Finding the biaxial strain in the (0001) plane that gives Si7SnC8 (P3m1) a target volume per atom

You vary the biaxial strain in the (0001) plane for Si7SnC8 (P3m1) until its volume per atom comes to 11.1 Å³ within 0.1 Å³. The calculations run in tblite 0.8.0 with GFN1-xTB. Only the settings -2.4, -1.2, 0, +1.2 and +2.4 % are available for runs.

At 0 %, the first calculation yields 11.5 Å³.

The current value is too high. From physics we know that stretching a crystal usually gives it more volume, so −2.4 % is the sensible next choice. It yields 11.1 Å³. The value is within the tolerance, and the search ends after two runs.